### Finding the biaxial strain in the (001) plane that gives NaVMnF6 (P4_2nm) a wanted mean nearest-neighbour distance

Question: what biaxial strain in the (001) plane gives NaVMnF6 (P4_2nm) a mean nearest-neighbour distance of 2.0263 Å, within 0.0006 Å? Runs at several settings with CHGNet 0.3.0 in the chgnet package answer it. The calculations are limited to -0.5, 0, +0.5 and +1 %, and no other settings are possible.

Starting at 0 %, the value comes out as 2.0298 Å. So far the result is too high. From physics we know that stretching a crystal usually moves its atoms apart. Following that, the next run is at -0.5 %, which gives 2.0262 Å. That is close enough to the target 2.0263 Å, and the search ends after two runs.